This section looks for a band gap of 2.03 eV among 11 crystals of space group I-42m, with a tolerance of 0.20 eV. Calculations use r2SCAN-L in VASP 6.6.1 and are done one by one.

For each candidate, the formation energy from earlier calculations is shown in the table.

```
candidate   formation energy (eV/atom)
Mg2ScCuS4                        -1.43
Mg2AlCuS4                        -1.26
Li3VO4                           -2.51
Li3PO4                           -2.48
CdAg2GeTe4                       -0.19
Li3NbO4                          -2.55
AlCd2AgS4                        -0.85
Zn2AlAgS4                        -0.91
Ga2CdGeAs4                       -0.26
Ga2CdPbAs4                       -0.20
Mg2InCuS4                        -1.10
```

For crystals of space group I-42m, a higher formation energy mostly goes with a smaller band gap. The choice of candidate follows this.

The first candidate is Ga2CdGeAs4. Its band gap comes out at 0.20 eV.

The result falls short of the target. We move to Mg2InCuS4, with a lower formation energy of -1.10 eV/atom, and get 1.36 eV.

From a straight line through the last two points, the target lies near a formation energy of -1.59 eV/atom. We take Mg2ScCuS4, at -1.43 eV/atom, and get 2.07 eV.

This crystal matches the target. No further candidates are needed.